At which biaxial strain in the (001) plane does the minimum direct gap of Al4AsP3 (I-42m) come to 1.409 eV, within 0.003 eV? This is determined from PBEsol calculations carried out in VASP 6.6.1. Calculations can be carried out only at -1, -0.5, 0, +0.5 and +1 %.

The initial run is made at 0 % and yields 1.398 eV. The value falls short of the target. Since one run does not indicate the direction of change, a second calculation is made at +1 %. It gives 1.293 eV.

The change moved the value away from the target. The next run is therefore made on the other side, at −0.5 %, and yields 1.407 eV. This value meets the target of 1.409 eV within the tolerance, and no further run is needed.